Calculations with PBE+D3(BJ) in Quantum ESPRESSO are used to establish the biaxial strain in the (0001) plane that gives InTe (P6_3/mmc) a maximum zone-centre phonon frequency without LO shift of 213 cm⁻¹, to within 1 cm⁻¹. The available settings are restricted to -3.6, -2.4, -1.2 and 0 %.

The first run, at 0 %, gives 203 cm⁻¹.

At the outermost setting used in the first run, the value came out too low, which leaves only the settings on one side. Of these, -1.2 % is taken next and gives 207 cm⁻¹.

Since the target was approached but not reached, the search is continued to -2.4 %, where 210 cm⁻¹ is obtained.

The last two runs, joined by a straight line, put the target at roughly -3.6 %. The run is made at -3.6 %, the nearest available setting, and gives 213 cm⁻¹.

Agreement with the target within the tolerance is reached, and the search is closed, four runs having been made.